Which biaxial strain in its plane puts the band gap of Tl2ICl (single layer) where we want it

At what biaxial strain in its plane does Tl2ICl (single layer) reach a band gap of 2.8 eV, to within 0.1 eV? Calculations with HSE06@PBE in GPAW 26.7.0 can settle this. Before these calculations, the structures had been relaxed with a different method, PBE. You can't pick an arbitrary value here. Runs are possible only at 0, +1.5, +3 and +6 %.

I started at +6 %, which gives 3.3 eV. Too high on the first try, and that try was already at one end of the range. So the remaining candidates all lie on one side, and the next run uses +1.5 %, giving 3.0 eV. From the last two results, a straight line hits the target at roughly -1.5 %. The nearest setting, 0 %, gives 2.8 eV. The result is within the tolerance around the target, which ends the search after three runs.